**Solving for thickness of a film with (110) faces: the band gap of LiBO2 (I-42d)**

We look for the thickness of a film with (110) faces that brings the band gap of LiBO2 (I-42d) to 7.04 eV within 0.02 eV, using HSE06@PBE in GPAW 26.7.0. We take the crystal structures from an earlier relaxation with PBE. Runs are possible at 4.5, 6, 7.4 and 8.9 Å, and at no other setting.

A first run at 6 Å returns 6.96 eV. Since the value is too low and the direction unknown, we add a run at 7.4 Å. It returns 7.05 eV. That is close enough to the target 7.04 eV, and the search ends. It takes two runs in total.